Picking from crystals that contain selenium by effective hole mass

Search among 11 crystals that contain selenium for an effective hole mass of 0.202 mₑ, tolerance 0.020 mₑ. Each candidate run separately with LDA in SIESTA. Crystal structures: relaxed with r2SCAN first. The values here were calculated on those. Below is the band gap for every candidate, taken from earlier calculations.

| candidate | structure | band gap (eV) |
|---|---|---|
| AlGa3Cd2Se8 | C2 | 1.445 |
| Cd6Te5Se | Cm | 0.373 |
| Al4CdAs4Se | R3m | 1.458 |
| IrSnSe | P2_1/c | 0.484 |
| TaCu3SeS3 | R3m | 1.807 |
| Ba2YInSe5 | Cmc2_1 | 1.071 |
| Ge4SnTe2Se3 | I4mm | 0.345 |
| Zn2Cd2SeS3 | P3m1 | 1.145 |
| MgAg2GeSe4 | I-4 | 0.436 |
| Mg6Se5S | Cm | 2.629 |
| Ge8Te5Se3 | Cm | 0.309 |

We pick using a trend seen before in crystals that contain selenium. Those with a larger band gap mostly have a larger effective hole mass. The trend is not assumed beyond crystals that contain selenium. IrSnSe first. Result: 0.342 mₑ. The value is too high. With a smaller band gap of 0.345 eV, Ge4SnTe2Se3 is next and gives 0.153 mₑ. Under target, so larger band gap next. Candidate MgAg2GeSe4, band gap 0.436 eV. Result: 0.195 mₑ. That matches the target of 0.202 mₑ. This is the crystal we looked for.